How to search crystals that contain aluminium for a target formation energy

Here we search among 11 crystals that contain aluminium for a formation energy of −0.43 eV/atom. A result within 0.05 eV/atom counts as a match. We calculate the candidates one after another with LDA in CP2K.

The table below lists the mean nearest-neighbour distance of each candidate, known from earlier calculations.

| candidate | mean nearest-neighbour distance (Å) |
|---|---|
| AlB3As4 (P-6m2) | 2.0534 |
| Al2Co (antifluorite) | 2.4004 |
| Al3SbP2 (P3m1) | 2.3940 |
| YAl3In2N6 (Cm) | 1.9446 |
| AlBN2 (P-4m2) | 1.6783 |
| Al2GaInSb4 (P-4m2) | 2.6591 |
| Al3GaP4 (Cc) | 2.3471 |
| AlGa2AsP2 (I-4m2) | 2.3653 |
| ScAlN2 (R-3m) | 2.0916 |
| Al6AsP2N3 (P3m1) | 2.0269 |
| AlGa2InBi2As2 (Pm) | 2.5332 |

Earlier results for crystals that contain aluminium show that those with a larger mean nearest-neighbour distance mostly have a higher formation energy as well. We can use this to guide our choice among the candidates.

We begin the search with ScAlN2. The result is −1.96 eV/atom. Too low. So the next pick has a larger mean nearest-neighbour distance. Al2GaInSb4, with 2.6591 Å, gives −0.15 eV/atom. If we draw a straight line through the last two results, it reaches the target at a mean nearest-neighbour distance of roughly 2.5713 Å. The closest remaining candidate is AlGa2InBi2As2 (2.5332 Å), which gives −0.12 eV/atom. The result for AlGa2InBi2As2 moved away from the target, against the rule of thumb. So the mean nearest-neighbour distance is not all that matters here. We continue the search. To bring the value down, a crystal with a smaller mean nearest-neighbour distance is needed. Al3SbP2, with a mean nearest-neighbour distance of 2.3940 Å, gives −0.42 eV/atom. This lies close enough to −0.43 eV/atom, so the search ends with this crystal after four runs.